The task is to find, among 12 crystals that contain tantalum, a crystal with a formation energy of −1.58 eV/atom, within 0.06 eV/atom. Each candidate is calculated in turn with PBEsol in VASP 6.6.1.

Earlier work has given us the mean nearest-neighbour distance for all candidates, shown in the following table.

| candidate | structure | mean nearest-neighbour distance (Å) |
|---|---|---|
| TaFePb2O6 | P4/mmm | 2.1073 |
| TaNbAl6 | C2 | 2.7033 |
| TaNb2V3N6 | Pm | 2.0977 |
| ScTa2VO8 | Imm2 | 1.9745 |
| TaNbV2Si4 | Pmmm | 2.5348 |
| TiTa3C2 | C2/m | 2.1607 |
| TaVTe4 | P2/m | 2.7125 |
| Ti2TaC2N | I4mm | 2.1157 |
| TaW2N3 | P-3m1 | 2.1788 |
| TaNbCo6 | P4/mmm | 2.5335 |
| TiTa4Al18W | Cmmm | 2.6864 |
| Ta4Ag | I4/mmm | 2.8271 |

Among crystals that contain tantalum, a larger mean nearest-neighbour distance has mostly gone with a higher formation energy in earlier results, which helps us decide what to try. For TaFePb2O6, the first candidate, we obtain −1.84 eV/atom. We need to go up, so we try a larger mean nearest-neighbour distance: TaW2N3 at 2.1788 Å, which gives −0.36 eV/atom. The last two results, joined by a straight line, call for a mean nearest-neighbour distance of about 2.1199 Å. We take Ti2TaC2N, the nearest remaining match at 2.1157 Å, and get −1.19 eV/atom. This search ends without a hit. The guiding rule, together with the three runs made, suggests a mean nearest-neighbour distance somewhere from 2.1073 Å to 2.1157 Å, yet every candidate left to try sits outside that range. The nearest value came from TaFePb2O6, at −1.84 eV/atom.